## WMoTe4 (P-6m2): setting band gap by biaxial strain in the (0001) plane

At which biaxial strain in the (0001) plane does WMoTe4 (P-6m2) reach a band gap of 0.64 eV, within 0.01 eV? Runs with rev-vdW-DF2 in VASP answer this. We can compute at -2.25, -1.5, -0.75 and 0 %, and at no setting in between.

At 0 % the result is 0.74 eV.

Too high on the first run, which already used an extreme setting. The search can only continue on the opposite side. -1.5 % gives 0.68 eV.

The last two runs put the target at about -2.50 % on a straight line. The closest setting, -2.25 %, gives 0.64 eV.

Close enough to the target of 0.64 eV. Search finished.

Below is each run from this entry, listed in the order it was made.

```
strain (%),band gap (eV)
0,0.74
-1.5,0.68
-2.25,0.64
```